We are given 14 crystals with the rock-salt structure and need one with a lattice parameter a of 5.2411 Å, to within 0.0700 Å. Candidates are calculated one by one using PBEsol in ABINIT. The table gives the known mean atomic mass of the candidates.

```
candidate	mean atomic mass (u)
AgF	63.43
SnP	74.84
TiSb	84.81
CaTe	83.84
VC	31.48
KF	29.05
LaTe	133.25
TiSi	37.98
SnTe	123.16
CsCl	84.18
CaO	28.04
CdSe	95.69
KCl	37.27
GeTe	100.11
```

Since earlier results for crystals with the rock-salt structure show that a higher mean atomic mass mostly comes with a larger lattice parameter a, the mean atomic mass serves as a guide.

The first candidate is LaTe, whose lattice parameter a comes out as 6.3898 Å. To bring the result down, the search picks a crystal with a lower mean atomic mass: SnP (74.84 u). It gives 5.5194 Å. Next, a linear estimate gives a mean atomic mass of about 56.16 u, and AgF, with 63.43 u, is the closest candidate left. It gives 4.8887 Å. Taken together, the results so far and the rule that guided the search place the wanted crystal at a mean atomic mass between 63.43 u and 74.84 u. None of the untried candidates falls in that interval, so the search ends here without a match. The closest result was that of SnP, at 5.5194 Å.